The question is which share of Na replaced by Li brings the mean nearest-neighbour distance of Na6CdBr8 (Fm-3m) to 2.7337 Å, within 0.0007 Å. It is answered by PBEsol calculations carried out with GPAW. Runs are available at 0, 33.3, 50, 83.3 and 100 % and at no intermediate or further settings.

The run at 83.3 % is the first and gives 2.7356 Å. The first value exceeds the target. To find which way to go, 100 % is tried next, which gives 2.7339 Å. This is sufficiently close to the target of 2.7337 Å, so the search ends after two runs.